I wanted to find out which of 9 crystals of space group Pnc2 had a minimum direct gap of 3.099 eV, within 0.040 eV. The candidates were calculated one at a time with PBEsol in Quantum ESPRESSO 7.5.

Earlier calculations had given the formation energy for each candidate, as shown in the following table.

| candidate | formation energy (eV/atom) |
|---|---|
| GeSnO4 | -1.699 |
| ZrHfO4 | -3.562 |
| TaNbAl2O8 | -2.949 |
| HfSnO4 | -2.667 |
| SnSiO4 | -2.146 |
| Y2TaNbO8 | -3.114 |
| ZrTiO4 | -3.310 |
| ScTaO4 | -3.265 |
| Sc2TaNbO8 | -3.151 |

For crystals of space group Pnc2, earlier results had shown that a higher formation energy mostly went with a smaller minimum direct gap. The next candidate was chosen with this in mind.

For the first candidate, TaNbAl2O8, the minimum direct gap was 3.051 eV. The value was too low. The next candidate therefore had a lower formation energy: Y2TaNbO8, with -3.114 eV/atom, which gave 3.136 eV. The result was within the tolerance, so this crystal was the one looked for.